## Which of the barium-doped crystals reaches the wanted substitution energy

This section follows a search through 12 barium-doped crystals for a substitution energy of 4.0 eV, with a tolerance of 0.2 eV, where each candidate was calculated in turn with PET-OMat-S in UPET 0.3.1.

Known from earlier work, the change in volume per atom of each candidate appears in the table below.

| candidate | crystal structure | defect | change in volume (%) |
|---|---|---|---|
| SrAl4 | I4/mmm | Ba-doped, cell of 25 atoms | 1.292 |
| KNbO3 | Amm2 | Ba-doped, cell of 30 atoms | −1.494 |
| K4CdAs2 | R-3m | Ba-doped, cell of 28 atoms | −0.099 |
| CaPtSi3 | I4mm | Ba-doped, cell of 25 atoms | 2.249 |
| SrB4S7 | Pmn2_1 | Ba-doped, cell of 48 atoms | 0.961 |
| LaYO3 | R32 | Ba-doped, cell of 30 atoms | 3.293 |
| YP | rock salt | Ba-doped, cell of 32 atoms | 2.950 |
| CsO2 | I4/mmm | Ba-doped, cell of 24 atoms | −4.853 |
| CsCdF3 | R-3m | Ba-doped, +3% biaxial strain in the (111) plane, cell of 40 atoms | −0.369 |
| LaCeRu4 | F-43m | Ba-doped, cell of 24 atoms | 2.175 |
| LaAl2Ge2 | P-3m1 | Ba-doped, cell of 30 atoms | 1.747 |
| KCu4S3 | P4/mmm | Ba-doped, cell of 32 atoms | −0.791 |

For barium-doped crystals, previous results indicate that the substitution energy is mostly higher when the change in volume per atom is larger, and the search made use of this.

1. Ba-doped CsO2 is taken first, and its substitution energy comes to −2.5 eV.
2. As the result falls short of the target, Ba-doped LaCeRu4, with a larger change in volume per atom of 2.175 %, is calculated next and gives 2.6 eV.
3. The value is too low, which points to a crystal with a larger change in volume per atom, and Ba-doped LaYO3, whose change in volume per atom is 3.293 %, yields 4.0 eV.

That matches 4.0 eV within the tolerance, so this crystal is the one being looked for.